The question: at which strain along [001] under uniaxial stress does the volume per atom of W2MoSi5Ge (Cm) reach 14.194 Å³, within 0.030 Å³? We answer it with PBE calculations in VASP 6.6.1. The available settings are -3, -1.5, 0, +1.5 and +3 %. No other values can be run.

The search begins at 0 %, where the value is 13.935 Å³.

The current result is too low. We know that stretching a crystal usually gives it more volume. So we move to +1.5 %. The result there is 14.062 Å³.

The linear estimate from the last two runs is about +3.1 %. We take +3 %, the closest available setting. The result is 14.190 Å³.

This meets the target of 14.194 Å³. The search took three runs.

The table sums up the runs. The rows follow the order of calculation.

| strain (%) | volume per atom (Å³) |
|---|---|
| 0 | 13.935 |
| 1.5 | 14.062 |
| 3 | 14.190 |